Which of the crystals that contain sulfur has the wanted band gap

The question was which of 9 crystals that contain sulfur had a band gap of 0.64 eV, within 0.05 eV. I calculated the band gap for one candidate at a time with SCAN in GPAW. Before these runs, the structures had already been relaxed with HSE06.

I already had the mean atomic mass for all candidates:

| candidate | mean atomic mass (u) |
|---|---|
| InAgS2 (I-42d) | 71.70 |
| Na4TiZn2SnSe6S2 (Cm) | 57.95 |
| Ba2MgS3 (P-3m1) | 65.86 |
| Sn4Se7S (R3m) | 88.31 |
| Sn4Se5S3 (Cm) | 80.49 |
| ScAgS2 (I-42d) | 54.24 |
| CaCu2S2 (P-3m1) | 46.26 |
| Na2ZnSnSe3S (Cm) | 62.38 |
| Sn2SeS3 (R-3m) | 68.76 |

Among crystals that contain sulfur, earlier results showed mean atomic mass and band gap mostly moving in opposite directions: a higher mean atomic mass usually meant a smaller band gap. This guided the choice.

My first pick was Ba2MgS3, with a result of 2.33 eV. That was too high, so I took a crystal with a higher mean atomic mass next: Sn4Se7S, with a mean atomic mass of 88.31 u. It gave 0.66 eV. Since that was close enough to 0.64 eV, this crystal was the one sought.